A search among crystals that contain sulfur for a given volume per atom

The search covers 10 crystals that contain sulfur. The goal is a volume per atom of 23.581 Å³, within 0.400 Å³. Each candidate is calculated in turn with LDA in CP2K. The mean atomic mass of each candidate is listed below. These values are already known.

```
candidate,structure,mean atomic mass (u)
ZrS2,I4_1/amd,51.78
ZnCd2Hg3Te3S3,Cm,114.25
Hg4Se3S,Cm,133.92
Zn4Te2SeS,P-42m,78.47
ZnGePbS4,R3m,67.64
ZnAl2S4,spinel,35.37
Mo4Se5S3,Cm,72.90
Cd2Hg2SeS3,P3m1,100.14
GeSnSb4Te5S3,Cm,100.90
CuS,rock salt,47.80
```

The candidates are crystals that contain sulfur. In earlier results for such crystals, a higher mean atomic mass mostly went with a larger volume per atom. This rule guides the search.

The search starts with Hg4Se3S. The result is 27.271 Å³.

This is above the target. A candidate with a lower mean atomic mass is needed, and ZnCd2Hg3Te3S3 (114.25 u) is chosen. It gives 27.890 Å³.

The rule of thumb fails for ZnCd2Hg3Te3S3, since the result moved away from the target. More than the mean atomic mass plays a role. The search goes on. The next candidate, Zn4Te2SeS, has a lower mean atomic mass, namely 78.47 u, since the last result was too high. Its value is 23.634 Å³.

This crystal is the one sought. No further candidates need checking.